The task is to identify which of 10 crystals that contain molybdenum has a minimum direct gap within 0.1 eV of 3.1 eV, calculating the minimum direct gap with WC in GPAW 26.7.0 for one candidate at a time. Lattice parameters and atomic positions were fixed at the values from a PBE+D3(BJ) relaxation. The mean atomic mass of each candidate, known beforehand, is listed here.

\begin{tabular}{lrr}
\hline
candidate & structure & mean atomic mass (u) \\
\hline
MoTeSe & R3m & 100.8 \\
MoSeS & R3m & 69.0 \\
WMoSe2S2 & P3m1 & 83.6 \\
Mo4SeS7 & Cm & 57.3 \\
Mo2TeSe3 & P3m1 & 92.7 \\
CdMoTeO6 & P-42\_1m & 48.0 \\
WMo3S8 & P-6m2 & 60.7 \\
Mo4Te2Se5S & P3m1 & 88.8 \\
MoSe2 & P6\_3/mmc & 84.6 \\
MoTeSe & P-3m1 & 100.8 \\
\hline
\end{tabular}

Among crystals that contain molybdenum, a higher mean atomic mass has mostly gone with a smaller minimum direct gap in earlier results, and the search uses this as a guide.

The search begins with MoSe2, which gives 1.4 eV. Below target, so the search moves to CdMoTeO6, with a lower mean atomic mass (48.0 u), and obtains 3.1 eV. This value matches the target of 3.1 eV within the tolerance, so the search ends with this crystal.